**CaCu2O3 (Pmmn): biaxial strain in the (001) plane required for a given volume per atom**

Task: find the biaxial strain in the (001) plane that brings the volume per atom of CaCu2O3 (Pmmn) to 11.940 Å³ (tolerance 0.010 Å³). Method: r2SCAN+D3(BJ)-ATM, program: the unnamed code. Admissible settings: -1, -0.5, 0, +0.5 and +1 %. No intermediate values can be computed.

A first calculation at +0.5 % returns 12.040 Å³.

The value so far is too high. Since stretching a crystal usually gives it more volume, the next run uses -0.5 %. It gives 11.937 Å³.

The tolerance is met, so no further run is needed.

Interpolation between the runs gives about -0.471 % for exactly 11.940 Å³.